Tuning the bulk modulus of ScN (rock salt) by share of Sc replaced by In

I searched for the share of Sc replaced by In that gave ScN (rock salt) a bulk modulus of 193.15 GPa within 2.00 GPa, calculating each setting with PBEsol in VASP 6.6.1. The calculations could only be run at 0, 25, 50, 75 and 100 %.

The starting point was 25 %, and the run there gave 203.74 GPa. Too high, and one point was not enough to know the direction. A second run at 50 % gave 194.35 GPa. That was within the tolerance of the target, so the search stopped there.